**Search over strain along [001] under uniaxial stress for the target product of resistivity and mean free path of YC2 (I4/mmm)**

For YC2 (I4/mmm), we vary the strain along [001] under uniaxial stress and calculate the product of resistivity and mean free path with PBEsol in the unnamed plane-wave code until it meets 10.147 ×10⁻¹⁶ Ω m², within 0.010 ×10⁻¹⁶ Ω m². For this question, the workflow performs runs at -3, -2, -1 and 0 % and at no intermediate setting.

Starting at 0 %, the calculation gives 10.290 ×10⁻¹⁶ Ω m². Because the first run already sits at an extreme setting and its value is too high, the search can only move in one direction. The next run takes -1 % and yields 10.223 ×10⁻¹⁶ Ω m². The last two runs, joined by a straight line, point to roughly -2.1 %. At -2 %, the nearest available setting, the result is 10.142 ×10⁻¹⁶ Ω m². This value falls within the tolerance, and the search concludes.